## Finding which of the crystals of space group R-3m reach a wanted minimum direct gap

Here 9 crystals of space group R-3m are screened for a minimum direct gap of 1.6 eV, within 0.3 eV. The minimum direct gap of each candidate is computed separately with PBEsol in CP2K.

The volume per atom of each candidate is known from earlier calculations. The following table lists these values.

| candidate | volume per atom (Å³) |
|---|---|
| K2MgC2O6 | 12.289 |
| BaCdCl2F2 | 24.413 |
| KHF2 | 17.123 |
| LiHF2 | 8.504 |
| Ge5Te3Se2 | 24.776 |
| Pb5Te3Se2 | 32.669 |
| BaHgCl2F2 | 25.587 |
| RbLuSe2 | 28.855 |
| NaHF2 | 12.072 |

The choice of candidates rests on earlier results for crystals of space group R-3m. In these, the minimum direct gap is mostly smaller where the volume per atom is larger.

The search starts with LiHF2, which gives 8.2 eV. The result is above the target. The next candidate, RbLuSe2, has a larger volume per atom of 28.855 Å³ and gives 2.4 eV. Line through the last two results: volume per atom ≈ 31.662 Å³. Nearest candidate left is Pb5Te3Se2 at 32.669 Å³. It gives 0.4 eV. The three runs did not yield a crystal that meets the target of 1.6 eV. On the basis of the results and the search rule, such a crystal would have a volume per atom between 28.855 Å³ and 32.669 Å³. There is no remaining candidate in that range. The closest value obtained was 2.4 eV, for RbLuSe2.